### Finding a target electron affinity among films that contain oxygen

I tried to identify which of 11 films that contain oxygen has an electron affinity matching 1.15 eV within 0.10 eV. For this I ran PBE+D3 calculations in GPAW 26.7.0, one candidate at a time. Before these calculations, I had relaxed the crystal structures with PBE.

Earlier calculations give the band gap for every candidate. I list them below.

| candidate | crystal structure | film | band gap (eV) |
|---|---|---|---|
| Al2O3(0001) | R-3c | 4.4 Å | 3.4 |
| In2O3(0001) | R-3c | 9.8 Å | 1.3 |
| ZnSnO3(100) | C2/m | 10.4 Å | 1.6 |
| ZnO(001) | rock salt | 13.0 Å | 0.7 |
| Ge2N2O(010) | Cmc2_1 | 11.7 Å | 1.7 |
| Ga2O3(100) | C2/m | 12.1 Å | 2.0 |
| MgO(110) | rock salt | 10.5 Å | 2.1 |
| AlGaO3(0001) | R-3 | 4.5 Å | 2.7 |
| ZnBe3O4(010) | Amm2 | 6.8 Å | 0.5 |
| SiO2(100) | rutile | 12.7 Å | 4.6 |
| BeO(100) | P4_2/mnm | 9.3 Å | 5.7 |

Among films that contain oxygen, a larger band gap mostly goes with a smaller electron affinity, according to earlier results. This helped me decide which candidate to try.

I started with SiO2(100), which gave 3.92 eV. Because the result was too high, I looked for a larger band gap and chose BeO(100) at 5.7 eV. I got 1.15 eV. This crystal matches the target of 1.15 eV within the tolerance, which ended my search.